Finding the biaxial strain in the (0001) plane that gives CaPd5 (P6/mmm) a chosen maximum zone-centre phonon frequency without LO shift

At which biaxial strain in the (0001) plane does the maximum zone-centre phonon frequency without LO shift of CaPd5 (P6/mmm) reach 306 cm⁻¹, within 2 cm⁻¹? This section answers the question with PBEsol calculations in the unnamed code. Calculations are available at -1.6, -0.8, 0, +0.8 and +1.6 % and at no other settings.

The first run, at 0 %, gives 282 cm⁻¹. The result lies too low. One point alone does not show the trend, so we add a run at +0.8 %, which yields 271 cm⁻¹. From the last two runs, a linear estimate gives about -1.75 %. The run at -1.6 %, the nearest setting available, yields 306 cm⁻¹. This meets the tolerance, and the search finishes.